We want the density of LaSb (rock salt) to be 6.28 g/cm³, within 0.01 g/cm³. The question is which pressure gives this. Calculations with PBE in Quantum ESPRESSO 7.5 answer it. The allowed settings are 0, 0.5, 1 and 2 GPa. We cannot run a calculation at any other setting.

At 0 GPa, the first calculation gives 6.17 g/cm³. The value so far is too low. We know that pressure raises the density. So the next setting is 0.5 GPa, on the side this points to. It gives 6.22 g/cm³. The last two runs define a straight line. On it, the target lies at roughly 1.10 GPa. The closest setting we can use is 1 GPa, which gives 6.28 g/cm³. At 1 GPa we get 6.28 g/cm³. This is close enough to 6.28 g/cm³. In total we made three runs.

All runs so far are collected in the following table, in order.

| pressure (GPa) | density (g/cm³) |
|---|---|
| 0 | 6.17 |
| 0.5 | 6.22 |
| 1 | 6.28 |